The aim is to find, among 15 crystals of space group Fm-3m, one whose maximum zone-centre phonon frequency without LO shift is 891.82 cm⁻¹ within 30.00 cm⁻¹. Candidates are done one at a time, with PBEsol in VASP.

Earlier calculations provide the volume per atom of every candidate. The table shows them.

| candidate | volume per atom (Å³) |
|---|---|
| Sr6ZrO8 | 17.138 |
| Mg2HfTiO6 | 12.030 |
| BaTi2PbO6 | 12.357 |
| Li2PtCl6 | 22.952 |
| Ba2ZnWS6 | 21.956 |
| NbVAg2O6 | 11.348 |
| Cs2SnI6 | 42.871 |
| CsLiTa2O6 | 13.011 |
| NaSbF6 | 18.403 |
| Cs2NaScI6 | 41.629 |
| Ba2ZrTiO6 | 13.514 |
| K2GaAgF6 | 15.403 |
| Ca6SnO8 | 14.266 |
| ZrSn2PbO6 | 14.485 |
| Sr2HfSiO6 | 11.489 |

The candidates are crystals of space group Fm-3m. In earlier results for such crystals, a larger volume per atom mostly went with a lower maximum zone-centre phonon frequency without LO shift. This rule guides the search.

The first calculation, for Ba2ZnWS6, gives 447.57 cm⁻¹. The result is below the target, so a crystal with a smaller volume per atom comes next. This is NbVAg2O6, with 11.348 Å³. Its result is 895.46 cm⁻¹. This crystal matches the target. The search ends after two runs.